Setting the maximum zone-centre phonon frequency without LO shift of Si5Ge (P3m1) through the biaxial strain in the (0001) plane

The task was to find, by calculation with Tersoff in LAMMPS 22 Jul 2025, the biaxial strain in the (0001) plane at which Si5Ge (P3m1) has a maximum zone-centre phonon frequency without LO shift of 514.68 cm⁻¹ within 0.70 cm⁻¹. Keep in mind that we can run it at 0, +0.75, +1.5 and +2.25 %, and at no other setting.

At 0 %, the first calculation gave 524.83 cm⁻¹.

Next comes +0.75 %, with a result of 518.94 cm⁻¹. The reason for this choice is that the first run, at an end of the available settings, gave a value that was too high, which leaves only one side open.

Drawing a straight line through the last two results puts the target at roughly +1.29 %. The closest setting I could use was +1.5 %, and it gave 514.99 cm⁻¹.

With 514.99 cm⁻¹ at +1.5 %, the target is met. In all, this took three runs.